This page records a search among 9 crystals of three elements for a volume per atom of 26.5 Å³ (tolerance 0.8 Å³). Each candidate was calculated individually with PBE+D4 as implemented in the unnamed code.

Each candidate is listed below together with its known mean atomic mass.

```
candidate	structure	mean atomic mass (u)
GaInN2	R-3m	53.1
AlB3N4	Imm2	14.4
Cd2TeSe	R3m	107.8
Zn2TeSe	R3m	84.3
Al2TeSe	R3m	65.1
Hg2TeSe	R3m	151.9
KLiSe	P4/nmm	41.7
Ga2TeSe	R3m	86.5
Al2PN	P3m1	24.7
```

Among crystals of three elements, a higher mean atomic mass has in earlier results mostly gone together with a larger volume per atom, and the search makes use of this.

Starting with Cd2TeSe, the result is 31.5 Å³.

The value lies above the target. Zn2TeSe, whose mean atomic mass is lower at 84.3 u, is therefore calculated next and gives 25.4 Å³.

The last two results define a straight line. It reaches the target at a mean atomic mass of about 88.5 u. Among those left, Ga2TeSe is closest, at 86.5 u, and gives 26.8 Å³.

This crystal meets the target within the tolerance and is the one sought.